This search looks for the biaxial strain in the (001) plane that brings the mean nearest-neighbour distance of CdTe (zinc blende) to 2.8279 Å, within 0.0010 Å, using PET-MAD-S 1.6 in UPET. The settings open to us are limited to -2, -1, 0, +1 and +2 %.

First run at +1 % gives 2.8432 Å. Next run: -1 %, chosen because the value is too high and stretching a crystal usually moves its atoms apart. It gives 2.8334 Å. The last two runs give a linear estimate of about -2.1 %. Nearest available: -2 %, with 2.8275 Å. Close enough to 2.8279 Å, and the search stops here.